Goal: find which of 10 crystals that contain bismuth has a volume per atom of 15.33 Å³, within 0.80 Å³. We calculate the volume per atom one candidate at a time with PBE in Quantum ESPRESSO. Known beforehand for all candidates, the mean atomic mass is:

```
candidate    structure  mean atomic mass (u)
KBiO3              R-3                    59
ScInBiN           P3m1                    96
Li2NbBiO6          R32                    41
ScBiO3            P4mm                    60
GaTlBi2         P4/mmm                   173
BiSb            P4/mmm                   165
AlBiO3        P6_3/mmc                    57
LuAl2BiO6       P4/mmm                    53
Sr2Hf2Pb2Bi         Cc                   165
Ga2InBi3          P3m1                   147
```

Within crystals that contain bismuth, earlier results show that a higher mean atomic mass mostly means a larger volume per atom. The search relies on this rule for these crystals only.

The calculation for Li2NbBiO6, our first pick, gives 11.58 Å³. Too low. We pick ScBiO3 with a higher mean atomic mass of 60 u and obtain 14.89 Å³. The calculation for ScBiO3 returns 14.89 Å³, which meets the target after two runs.